# Looking through crystals of space group P3_121 for a given formation energy

Among 8 crystals of space group P3_121, which one reaches a formation energy of -2.309 eV/atom within 0.040 eV/atom? The formation energy is calculated for a single candidate at a time, using SevenNet-0 in SevenNet.

The following table summarises what earlier calculations tell us about the volume per atom of each candidate.

\begin{tabular}{lr}
\hline
candidate & volume per atom (Å³) \\
\hline
BSbO4 & 12.206 \\
BAsO4 & 10.863 \\
GaSbO4 & 16.144 \\
GeSe2 & 28.252 \\
BPO4 & 9.960 \\
SiO2 & 13.373 \\
SnO2 & 17.670 \\
AlSbO4 & 16.209 \\
\hline
\end{tabular}

Within crystals of space group P3_121, earlier results show the volumes per atom and formation energies mostly rising together, with a larger volume per atom usually meaning a higher formation energy. This is what guides our choice.

1. Our first choice is AlSbO4. Its formation energy is -1.932 eV/atom.
2. The result is above the target, so we pick a crystal with a smaller volume per atom. BSbO4, at 12.206 Å³, gives -1.647 eV/atom.
3. With BSbO4, the result went away from the target, contrary to the rule of thumb. Clearly the volume per atom is not the whole story, but we continue. To bring the result down, we choose BPO4, whose volume per atom is smaller at 9.960 Å³. The calculation gives -2.311 eV/atom.

At -2.311 eV/atom, the value for BPO4 meets the target of -2.309 eV/atom, and we stop after three runs.